Finding a target minimum direct gap for BN (P6_3/mmc) by varying the shear strain between [11-20] and [0001]

Using TASK in VASP, we calculate the minimum direct gap of BN (P6_3/mmc) at several settings of the shear strain between [11-20] and [0001], looking for the one that gives 6.189 eV within 0.009 eV. The geometry of each crystal comes from an earlier relaxation with r2SCAN+rVV10, a separate method. Runs are available at 0, +1.2, +2.4 and +3.6 % and at no other settings.

Starting at 0 %, the calculation returns 6.305 eV.

The value from the first run, made at the end of the range, is too high. The remaining settings all lie on one side, so +1.2 % comes next. It yields 6.253 eV.

From a linear estimate through the last two runs we get about +2.7 %, so we run at the nearest available setting, +2.4 %. It gives 6.192 eV.

That result is close enough to 6.189 eV, and we can stop.

Below is the full list of runs from the steps above, kept in the order in which they were made.

```
strain (%),minimum direct gap (eV)
0,6.305
1.2,6.253
2.4,6.192
```